## Using the strain along [010] under uniaxial stress to bring the volume per atom of NaZr2CoF11 (C2/m) to a wanted value

Suppose we need NaZr2CoF11 (C2/m) with a volume per atom of 13.96 Å³, within 0.02 Å³. Which strain along [010] under uniaxial stress achieves this? Calculations with PBEsol in Quantum ESPRESSO will tell. Calculations are available only at the following settings: -2, -1, 0, +1 and +2 %.

Starting at 0 %, the calculation yields 14.15 Å³. Physics tells us that stretching a crystal usually gives it more volume. With the current value too high, the search moves to −2 %, which gives 13.96 Å³. With this result inside the tolerance, the search ends after two runs.